This page tracks a search for the biaxial strain in the (001) plane that brings the effective electron mass of ZrHfO4 (Pc) to 1.663 mₑ within 0.020 mₑ, with each run done in VASP 6.6.1 at the PBEsol level. The calculations can only be carried out at -1, -0.5, 0 and +0.5 %, so the answer has to come from among these settings.

The search begins at 0 %, where the value is 1.868 mₑ. Since the value is too high and one point alone gives no direction, we try +0.5 % next, which yields 1.991 mₑ. Drawing a straight line through the last two results puts the target near -0.83 %, so we run at -1 %, the closest setting available, and get 1.671 mₑ. This lies within the tolerance of the target, so the search ends here, after three runs.